Tuning the density of W (bcc) through the pressure

The question here is at which pressure the density of W (bcc) comes to 19.27 g/cm³, to within 0.04 g/cm³. Calculations with SevenNet-0 in SevenNet 0.13.0 are used to find it. Only the following settings can be computed: 0, 3, 6 and 9 GPa.

We start with 0 GPa and obtain 18.81 g/cm³.

We know that pressure raises the density. With the current value too low, this points to 3 GPa as the next setting, and the run there gives 18.99 g/cm³.

If we draw a straight line through the last two results, it meets the target near 7.7 GPa. We therefore run at 9 GPa, the closest available setting, and obtain 19.35 g/cm³.

The results at 3 GPa and 9 GPa bracket the target. A run at 6 GPa, in between, gives 19.17 g/cm³.

At this point the search stops. The results for 6 GPa and 9 GPa, two adjacent settings, enclose the target of 19.27 g/cm³, but neither is within the tolerance, and no setting lies between them. Of the two, 9 GPa comes closest with 19.35 g/cm³. Interpolating linearly, one would expect the target near 7.7 GPa.